We want to know at which biaxial strain in the (001) plane the density of Co7Cu (P4/mmm) comes to 8.987 g/cm³, give or take 0.007 g/cm³. The calculations were done with PBE in VASP. Keep in mind that we can run it at -1.5, -1, -0.5 and 0 %, and at no other setting.

The first run, at -0.5 %, gave 9.008 g/cm³. Up to now the value is too high. It is known that stretching a crystal usually lowers its density. Following that, the search moves on to 0 %, where the result is 8.974 g/cm³. So no available setting works here. The results for the neighbouring settings -0.5 % and 0 % bracket 8.987 g/cm³, but both miss the tolerance. 0 % is the closer one, giving 8.974 g/cm³. If we join the two results with a straight line, it reaches 8.987 g/cm³ at about -0.19 %.